To determine at which biaxial strain in the (10-10) plane the density of InN (wurtzite) comes to 6.76 g/cm³ (within 0.01 g/cm³), we performed a series of PBE calculations with GPAW. Runs can be carried out only at -2.25, -1.5, -0.75 and 0 %, with no intermediate settings.

A first calculation at 0 % gives a value of 6.70 g/cm³. So far the value is too low. It is known that stretching a crystal usually lowers its density, and the search therefore continues with -0.75 %, for which we obtain 6.76 g/cm³. This value is within the tolerance, so the search ends after two runs.